## Which strain along [010] under uniaxial stress gives Ga6Bi5Sb (Cm) the wanted mean nearest-neighbour distance

For Ga6Bi5Sb (Cm), the strain along [010] under uniaxial stress giving a mean nearest-neighbour distance of 2.6885 Å within 0.0010 Å is sought by calculation (PBEsol, GPAW 26.7.0). Settings that can be run are limited to -4.5, -3, -1.5 and 0 %.

Starting at 0 %, the result is 2.7095 Å.

Current value: too high. Since stretching a crystal usually moves its atoms apart, the next setting is -1.5 %. Result: 2.7026 Å.

A linear estimate gives about -4.6 %. Run at -4.5 %, nearest possible: 2.6888 Å.

That meets the target 2.6885 Å within tolerance. Search stopped after three runs.

The table gives every run in order of execution.

```
strain (%)  mean nearest-neighbour distance (Å)
0                                        2.7095
-1.5                                     2.7026
-4.5                                     2.6888
```